We want to find the strain along [111] under uniaxial stress at which the transverse strain of ScAl2 (cubic Laves) reaches 0.17 %, within 0.03 %. We answer this with calculations using PBEsol in CP2K 2026.2. Only the following settings are possible for the runs: -1.5, -0.75, +0.75 and +1.5 %.

We begin with a run at +0.75 %. It gives −0.15 %. It is known that a crystal that is stretched in one direction usually shrinks across it. The current value is too low, so the next setting was −1.5 %. This run gave 0.30 %. A linear estimate from the last two runs gives about −0.85 %. The closest setting we have is −0.75 %. The run there gives 0.15 %. So the target of 0.17 % is met within the tolerance. It took three runs.